## Search for the biaxial strain in the (0001) plane that gives Bi8Te9 (R-3m) the wanted density

Here the question is at what biaxial strain in the (0001) plane the density of Bi8Te9 (R-3m) comes to 8.12 g/cm³ within 0.01 g/cm³, and it is answered by PBE+D3(BJ) calculations run in VASP. At 0, +0.75, +1.5 and +2.25 %, and at no other setting, runs could be performed.

The search begins at 0 %, where the result is 8.17 g/cm³. So far the result is too high, and stretching a crystal usually lowers its density. The search therefore moves to +1.5 %, where the value is 8.07 g/cm³.

A linear estimate from the last two points puts the target near +0.75 %, so the next run is at +0.75 %, the closest available setting. It yields 8.12 g/cm³. The result meets the target of 8.12 g/cm³ within the tolerance, which ends the search.